**Matching a target transverse speed of sound within crystals that contain phosphorus**

Among 14 crystals that contain phosphorus, I searched for one with a transverse speed of sound of 1.80 km/s, to within 0.10 km/s, calculating candidates one by one with PET-OMat-S in UPET 0.3.1. Each candidate is listed with its mean atomic mass, known beforehand.

| candidate | structure | mean atomic mass (u) |
|---|---|---|
| ZnPbSbP | Pmm2 | 106.3 |
| Al4AsP3 | Cm | 34.5 |
| B4PN3 | P-43m | 14.5 |
| K4Na2Al2As3P | Cm | 42.7 |
| Cu3AgP4Se4 | Pm | 61.5 |
| TmNiP | half-Heusler | 86.2 |
| Ga2In2SbP3 | Amm2 | 73.0 |
| Al2In3BSb3P3 | P31m | 72.3 |
| TiSnP2N6 | Imm2 | 31.3 |
| Li5MgP | P4/mmm | 12.9 |
| Al3GaInP5 | R3m | 42.0 |
| GaIn2P3 | I-4m2 | 65.4 |
| Nb2BP | P6_3/mmc | 56.9 |
| Ga4SbAs2P | R3m | 72.7 |

The choice is guided by earlier results for crystals that contain phosphorus, where a higher mean atomic mass has mostly come with a lower transverse speed of sound.

1. Starting with Cu3AgP4Se4, I obtain a transverse speed of sound of 2.13 km/s.
2. That is too high, so I take a crystal with a higher mean atomic mass: GaIn2P3, with 65.4 u. It gives 2.83 km/s.
3. The result for GaIn2P3 moved away from the target, against the rule of thumb, so the mean atomic mass is not all that counts. I continue the search. To bring the value down I go to a higher mean atomic mass: TmNiP at 86.2 u gives 2.63 km/s.
4. To bring the value down I go to a higher mean atomic mass: ZnPbSbP at 106.3 u gives 1.83 km/s.

I stop at ZnPbSbP, which gives 1.83 km/s, close enough to 1.80 km/s. I needed four runs.